## Dependence of the band gap of SrS (rock salt) on pressure

For SrS (rock salt), the pressure was sought at which the band gap equalled 3.366 eV to within 0.008 eV. The band gap was calculated with HSE06@PBE using GPAW. The calculations used structures that had previously been relaxed with PBEsol. Runs were possible only at the following settings: 0, 1, 2, 3 and 4 GPa.

The first run, at 4 GPa, gave 3.332 eV. Since the first run already lay at an end of the range and fell below the target, the remaining choices lay on a single side. The search moved to 2 GPa, where the result was 3.406 eV.

The last two results, joined by a straight line, pointed to roughly 3.1 GPa. Since 3 GPa was the nearest available setting, the run was made there, giving 3.369 eV. The value was within the tolerance, so the search concluded after three runs.